# Which biaxial strain in the (10-10) plane sets the minimum direct gap of GaInN2 (P3m1) to a given value

Question: at what biaxial strain in the (10-10) plane does the minimum direct gap of GaInN2 (P3m1) reach 0.47 eV, within 0.01 eV? I answered this with r2SCAN calculations in GPAW 26.7.0. Structures were not relaxed at this level but taken from a PBE relaxation. The setting can only take the values 0, +0.5, +1 and +1.5 %.

I began at 0 % and got 0.54 eV. Too high at the extreme setting means the remaining settings are all on one side. The next run uses +1 % and returns 0.42 eV. Fitting a line through the last two results puts the target near +0.58 %. I ran the nearest setting, +0.5 %: 0.48 eV. This meets the target within the tolerance. Total: three runs.